Goal: an elastic constant C11 of 312.9 GPa, within 10.0 GPa. Candidates: 12 crystals of space group R3. Method: MACE-MPA-0+D3(BJ) in MACE, one candidate per run. Each candidate has a known volume per atom from earlier calculations. See the table.

```
candidate       volume per atom (Å³)
Ti2AlCuO6                      9.899
GdAl2GaO6                     10.144
TiNiCl6                       22.890
MgZn5O6                       12.093
HfCd2GeO6                     11.618
MgZn3Si2Sn2O12                10.330
SnSb2O6                       15.018
CsCdAs3O6                     20.345
LuAl3O6                        9.553
MgTiCdSnO6                    11.727
HfZn2GeO6                     10.857
Ce2CdSnO6                     15.384
```

Earlier results for crystals of space group R3 show that a larger volume per atom mostly goes with a lower elastic constant C11. We use this to choose.

The first candidate is MgTiCdSnO6. Its elastic constant C11 comes out as 284.7 GPa.

This is too low, so we need a smaller volume per atom. HfZn2GeO6 has 10.857 Å³. Its result is 284.9 GPa.

That is too low. So a crystal with a smaller volume per atom is next: Ti2AlCuO6, with 9.899 Å³. It gives 350.0 GPa.

A linear estimate from the last two results gives a volume per atom of about 10.445 Å³. The closest remaining candidate is MgZn3Si2Sn2O12 (10.330 Å³). Its result is 311.7 GPa.

The result meets 312.9 GPa. This is the crystal we sought, found after four runs.